Finding the biaxial strain in the (001) plane at which YSc2In2N5 (Imm2) reaches a target volume per atom

The question here is at which biaxial strain in the (001) plane the volume per atom of YSc2In2N5 (Imm2) reaches 11.743 Å³, within 0.030 Å³. Calculations with LDA in the unnamed code are used to answer it. Only the settings -2, -1, 0, +1 and +2 % were available for the runs.

With 0 % as the first setting, the result is 12.064 Å³. It is known that stretching a crystal usually gives it more volume. With the present value too high, the next run therefore uses -2 %, which yields 11.737 Å³. Here the tolerance is met, and the search stops after two runs in total. An interpolation between the runs puts exactly 11.743 Å³ at about -1.96 %.